A density of states near the Fermi level to order: picking from crystals that contain lead

To find which of 13 crystals that contain lead reaches a density of states near the Fermi level of 0.219 states/eV per atom, to within 0.010 states/eV per atom, the candidates go through LAK calculations in VASP one at a time. Before these calculations, the crystal structures were relaxed with PBE. We already have the mean atomic mass of each crystal, as listed here.

| candidate | structure | mean atomic mass (u) |
|---|---|---|
| FePbCO2 | P4/mmm | 61 |
| HgPb2TeS2 | I4mm | 134 |
| Hg2PbP2 | P-4m2 | 134 |
| GePb3C2 | P3m1 | 120 |
| Ge9Pb | Imm2 | 86 |
| NbFePb2O6 | P4/mmm | 66 |
| MgTa2PbN4 | I-4m2 | 81 |
| SiSnPbC | P3m1 | 92 |
| Pb2SbCl | P4/mmm | 143 |
| TiNbPb2O6 | P4/mmm | 65 |
| AgPb2 | P6/mmm | 174 |
| HfRuPb2O6 | C2/m | 79 |
| TaSnPb2O6 | P4/mmm | 81 |

A pattern from earlier results for crystals that contain lead helps here: those whose mean atomic mass is higher mostly have a density of states near the Fermi level that is higher.

The search starts with FePbCO2, whose density of states near the Fermi level turns out to be 0.128 states/eV per atom. The result is too low. Aiming higher, we pick a candidate with a higher mean atomic mass, namely Ge9Pb with 86 u, and obtain 0.033 states/eV per atom. The value for Ge9Pb moves the wrong way, showing that more than mean atomic mass matters. The search carries on. Since the result is too low, the search turns to Hg2PbP2, whose mean atomic mass is higher at 134 u. Its result is 0.386 states/eV per atom. If the last two results are joined by a straight line, the target falls at a mean atomic mass of roughly 111 u. Of the remaining crystals, GePb3C2 (120 u) is nearest, and it yields 0.225 states/eV per atom. That is close enough to the target to end the search, after four runs, with this crystal.